Aim: the shear strain between [1-100] and [0001] that brings the mean nearest-neighbour distance of TaNbN2 (P-6m2) to 2.1923 Å, within 0.0020 Å. Method: PBEsol in VASP 6.6.1. The protocol allows runs at 0, +1.8, +3.6 and +5.4 % and at no other settings.

I start at +3.6 %. The result is 2.1614 Å. Too low so far. Since a single point does not tell me the direction, I run at +1.8 % as well and obtain 2.1771 Å.

I estimate the target at about +0.1 % with a straight line through the previous two runs. Running at 0 %, the nearest setting, I obtain 2.1935 Å. That meets the target of 2.1923 Å within the tolerance, and the search ends after three runs.